## Matching a required ionisation energy across films that contain silicon

To determine which of 10 films that contain silicon has an ionisation energy of 8.305 eV (tolerance 0.100 eV), successive PBE calculations were performed in SIESTA, one candidate at a time.

The mean nearest-neighbour distance of each candidate, as obtained in earlier calculations, appears in the table below.

\begin{tabular}{lrrr}
\hline
candidate & crystal structure & film & mean nearest-neighbour distance (Å) \\
\hline
LaNbSi2O8(100) & I-4m2 & 3.4 Å & 1.746 \\
SnGeSiC(11-20) & P3m1 & 3.7 Å & 2.027 \\
HfSiO4(110) & F-43m & 5.8 Å & 1.704 \\
Si2GeSnC2(010) & Cm & 3.4 Å & 1.955 \\
Si3N4(0001) & P6\_3/m & 4.4 Å & 1.690 \\
Na6SiTe(11-20) & P-6m2 & 5.3 Å & 2.989 \\
SiO2(0001) & P3\_121 & 5.5 Å & 1.598 \\
Si2Sn3O10(001) & – & 8 Å, Si at the surface & 1.837 \\
In2Si2O7(110) & C2/m & 15.7 Å & 1.747 \\
Si2C(110) & Imma & 6.4 Å & 1.830 \\
\hline
\end{tabular}

The selection relied on a trend seen in earlier results for films that contain silicon, in which a larger mean nearest-neighbour distance usually accompanies a lower ionisation energy. The initial candidate was Si2Sn3O10(001), whose ionisation energy came out at 7.703 eV. The result lies below the target. The next candidate, Si3N4(0001), has a smaller mean nearest-neighbour distance (1.690 Å) and gave 5.842 eV. The result for Si3N4(0001) moved away from the target, contrary to the rule of thumb, which indicates that the mean nearest-neighbour distance is not the only factor. The search was nevertheless continued. With the result below the target, the search moved to SiO2(0001), whose mean nearest-neighbour distance is smaller at 1.598 Å, and obtained 8.289 eV. As the value lies within the tolerance, this is the crystal sought, found after three runs.